Which pressure yields a lattice parameter a of 6.06 Å (within 0.01 Å) for PbSe (rock salt)? We answer with PBE calculations in Quantum ESPRESSO. Only 0, 2, 4 and 6 GPa are available as settings for the runs.

A first run at 6 GPa returns 6.00 Å. The current result is too low. We use the fact that pressure usually shortens the lattice parameters and choose 4 GPa as the next setting. This run gives 6.06 Å. We accept this result, since it falls within the tolerance around the target 6.06 Å. The search ends after two runs.